Here the biaxial strain in the (100) plane serves as the setting to be tuned. The goal is a density of 4.995 g/cm³ for Co2NiSi6 (I4/mmm), within 0.008 g/cm³, as calculated with PET-OMat-S in UPET 0.3.1. The available runs cover the settings -1, 0, +1 and +2 %. No other setting can be run.

A first calculation is made at +1 %. It yields 4.891 g/cm³.

The last result was too low. The correction follows from the fact that stretching a crystal usually lowers its density. The next run was made at −1 %. This gave 4.994 g/cm³. The result meets the target of 4.995 g/cm³ within the tolerance. No further run is needed, and the search ends after two runs.